At which pressure does Fe2NiRu (P4/mmm) have a lattice parameter c of 5.1687 Å, within 0.0100 Å? We answer this question with PBE calculations in the unnamed code. The calculations are possible at 0, 5, 10, 15 and 20 GPa and at no other setting.

We start at 0 GPa and obtain 5.5774 Å. So far the result is too high. We know that pressure usually shortens the lattice parameters. This points to 5 GPa, which yields 5.2606 Å. We are moving the right way but have not yet reached the target, so we continue to 10 GPa and obtain 5.2119 Å. Drawing a straight line through the last two results, we place the target at about 14.4 GPa. At 15 GPa, the nearest setting we can use, the result is 5.1737 Å. With 5.1737 Å at 15 GPa, the search reaches its target. It needs four runs.